### On the biaxial strain in the (001) plane at which LaScO3 (Pnma) attains a set mean nearest-neighbour distance

The biaxial strain in the (001) plane is to be found at which LaScO3 (Pnma) has a mean nearest-neighbour distance of 2.177 Å, within 0.001 Å. Calculations are done with PET-OMat-S in UPET. The available settings are limited to -2, -1, 0, +1 and +2 %.

The first run is made at -1 %. Result: 2.166 Å. The value so far is too low. Since stretching a crystal usually moves its atoms apart, +1 % was run next. It gave 2.177 Å. The target of 2.177 Å is met within the tolerance. The search is complete after two runs.